I wanted to find the pressure at which Ta2InBiSe8 (P2) has a lattice parameter a of 5.81 Å (tolerance 0.01 Å), so I ran VASP with PBE+D3(BJ) at several settings. Runs are possible only at 0, 0.5, 1, 1.5 and 2 GPa.

I began with 1.5 GPa, which gave 5.73 Å.

The value so far was too low. Since pressure usually shortens the lattice parameters, I knew which side to go to, and the next run at 0.5 GPa gave 5.81 Å. This is close enough to 5.81 Å, and the search ended with that run.